The aim is to find the strain along [0001] under uniaxial stress at which AlGaIn2Se6 (R3) has a volume per atom of 23.33 Å³, to within 0.01 Å³. Each trial setting is calculated with PBEsol using VASP 6.6.1. Runs are available at 0, +0.75, +1.5 and +2.25 % and at no other settings.

Starting at 0 %, we get a result of 23.07 Å³. The value obtained so far is too low. Since stretching a crystal usually gives it more volume, the next run uses +0.75 %, which gives 23.16 Å³.

The linear estimate from the last two runs is about +2.17 %. The nearest setting we can use is +2.25 %, and it gives 23.33 Å³. This is within the tolerance, so the search is complete.